Question: which of 11 crystals of three elements reaches an electronic permittivity of 2.08, within 0.10? Candidates are taken one by one and calculated with r2SCAN+D3(BJ)-ATM in the unnamed plane-wave code. Here are the band gaps of all candidates, taken from earlier calculations.

| candidate | structure | band gap (eV) |
|---|---|---|
| Al3AsP2 | Imm2 | 1.8 |
| Si3GeO8 | P1 | 5.8 |
| Y2CdS4 | spinel | 1.6 |
| ZnSnO3 | R3c | 2.0 |
| MgCO3 | R-3c | 5.8 |
| CdCN2 | R-3m | 2.8 |
| GaCuO2 | R-3m | 1.3 |
| CdGeO3 | R-3 | 2.4 |
| KTaO3 | cubic perovskite | 2.6 |
| KMgF3 | cubic perovskite | 8.4 |
| KNbO3 | P4mm | 2.0 |

For crystals of three elements, earlier results suggest that band gap and electronic permittivity move in opposite directions: a larger band gap usually means a lower electronic permittivity. This is how the candidates are chosen.

First calculated: CdGeO3, giving 4.18. Too high, so a larger band gap is wanted next. Si3GeO8, with 5.8 eV, gives 2.06. That matches the target 2.08 within the tolerance, and the search ends after two runs.